### Searching crystals of space group P-3m1 for a target minimum direct gap

This search goes through 12 crystals of space group P-3m1 looking for a minimum direct gap of 2.84 eV, within 0.06 eV. We run SCAN in GPAW on one candidate at a time. The crystal structures were relaxed beforehand with PBEsol. Each candidate's mean atomic mass is known in advance, and the list is below.

| candidate | mean atomic mass (u) |
|---|---|
| GaInCu2O4 | 47.0 |
| Mg3Sb2 | 63.3 |
| Mg3P2 | 27.0 |
| CaMg2Sb2 | 66.4 |
| AlInCu2O4 | 41.6 |
| Al2GaN3 | 27.6 |
| GaIn2N3 | 56.9 |
| Mg3As2 | 44.6 |
| CaCd2P2 | 65.4 |
| ScGaCu2O4 | 38.2 |
| ScInCu2O4 | 43.9 |
| Li2ScInO4 | 29.7 |

For crystals of space group P-3m1, past results suggest that a smaller minimum direct gap usually comes with a higher mean atomic mass. We pick candidates with that in mind.

Our first calculation, for Al2GaN3, gives 4.67 eV.

That is too high, so we moved to a crystal with a higher mean atomic mass: GaIn2N3, at 56.9 u. It gives 0.96 eV.

A straight line through the last two results puts the target at a mean atomic mass of about 42.1 u. Of the candidates left, AlInCu2O4 comes closest, with 41.6 u, and it gives 1.79 eV.

Too low. Going to a lower mean atomic mass, we tried Li2ScInO4 (29.7 u) and got 2.85 eV.

So this is the crystal we were looking for, and the search ends after four runs.